**Finding the strain along [001] under uniaxial stress that gives SrO (rock salt) the wanted volume per atom**

The aim is to find the strain along [001] under uniaxial stress at which SrO (rock salt) reaches a volume per atom of 16.873 Å³, to within 0.020 Å³. We use PBEsol calculations, run in VASP. The workflow supports runs at -2, -1, 0, +1 and +2 % and at no other settings.

The starting point is 0 %, with a result of 16.916 Å³. The value so far is too high. Since stretching a crystal usually gives it more volume, the next setting to try is -2 %, which gave 16.721 Å³. The results at -2 % and 0 % bracket the target. We pick -1 %, between the two, and get 16.817 Å³. No available setting meets the target. The neighbouring settings -1 % and 0 % bracket 16.873 Å³, yet both miss the tolerance. Of the two, 0 % comes closest at 16.916 Å³, and linear interpolation puts the target at about -0.4 %.